Selecting crystals of space group Cc by shear modulus

We calculate the shear modulus of 14 crystals of space group Cc one after the other with MACE-MPA-0 in MACE, until a value lies within 3.0 GPa of 17.0 GPa. Values of mean nearest-neighbour distance from earlier calculations are available for all candidates and are shown in the following table.

```
candidate	mean nearest-neighbour distance (Å)
Ca2MgTe3	2.909
Ca2MgS3	2.565
Ag2PbTe3	2.799
Ni3PdGe4	2.399
AlGaInN3	1.951
VMnPN	2.001
FeCoB2	1.955
YMg2NbO6	1.987
ZrTiN2O	1.973
Ca2MgSe3	2.690
AlGaInAs3	2.507
AlGaSe3	2.394
CuAgAsS3	2.319
GaSbSe3	2.482
```

The search draws on a trend seen earlier for crystals of space group Cc: a larger mean nearest-neighbour distance mostly comes with a lower shear modulus.

The search begins with Ca2MgTe3, which gives 7.9 GPa. Below target, so the search moves to Ag2PbTe3, with a smaller mean nearest-neighbour distance (2.799 Å), and obtains 4.2 GPa. Against expectation, Ag2PbTe3 moves the result away from the target. The mean nearest-neighbour distance is therefore not the only factor, and further candidates follow. Since the value is below the target, the next candidate has a smaller mean nearest-neighbour distance: Ca2MgSe3 at 2.690 Å, giving 6.9 GPa. A straight line through the last two results puts the target at a mean nearest-neighbour distance of about 2.282 Å. Of the remaining crystals, CuAgAsS3 comes nearest (2.319 Å) and gives 15.1 GPa. With this result the crystal in question is found, after four runs.